To answer at which share of Sn replaced by Ca the transverse speed of sound of SnSe (rock salt) reaches 2.417 km/s within 0.040 km/s, runs with PBEsol in SIESTA 5.4.2 are carried out. Within this work, runs are possible at 0, 25, 50, 75 and 100 % and at no other settings.

At 25 %, the first run yields 2.333 km/s. The value is too low. Which way to move is not yet known from one run, so 50 % is tried next and gives 2.441 km/s.

This is within the tolerance, so the search ends here. By interpolation between the runs, the exact value of 2.417 km/s corresponds to about 44.4 %.